**Effect of biaxial strain in the (10-10) plane on the mean nearest-neighbour distance of Sb (R-3m)**

The question is at which biaxial strain in the (10-10) plane the mean nearest-neighbour distance of Sb (R-3m) reaches 2.9231 Å, within 0.0010 Å. We answer it with PBEsol calculations in VASP. For this question, the choice is limited to -2.25, -1.5, -0.75 and 0 %, since those are the only settings at which runs are possible.

Run 1 is at 0 % and yields 2.9312 Å.

The current value is too high, and stretching a crystal usually moves its atoms apart. This points to -1.5 % as the next setting. The run gives 2.9154 Å.

Fitting a straight line to the last two runs gives about -0.77 %. The nearest available setting, -0.75 %, yields 2.9234 Å.

That result is close enough to the target, and the search ends.